A screen of crystals of space group Amm2 by mean nearest-neighbour distance

The aim is to find, among 14 crystals of space group Amm2, a crystal whose mean nearest-neighbour distance is 1.65 Å to within 0.03 Å. Candidates were calculated one after another using MACE-MPA-0 in MACE. The table below lists the mean atomic mass of each candidate, which is already known.

```
candidate	mean atomic mass (u)
RuMoSi2Ge2	66
K3TaNb2O9	42
Ni2Cu3Ag	69
Be3CdO4	25
YNbCoAu	109
Mn5NiGeSn	66
K3TaNb2B2O12	35
ZrTiSn2O6	47
Zn7CuO8	41
Zr3HfTi2N6	53
TaV2CN2	54
Fe2CoPt	91
In4SbAs2P	95
YScAlN3	34
```

For crystals of space group Amm2, earlier results indicate that the mean nearest-neighbour distance is mostly larger where the mean atomic mass is higher. The choice of candidates follows this tendency. The first candidate is K3TaNb2O9, whose mean nearest-neighbour distance comes out as 2.10 Å. As the result exceeds the target, the search moves to a lower mean atomic mass. The next candidate, Be3CdO4 (25 u), yields 1.67 Å. This crystal meets the target within the tolerance and is the one sought.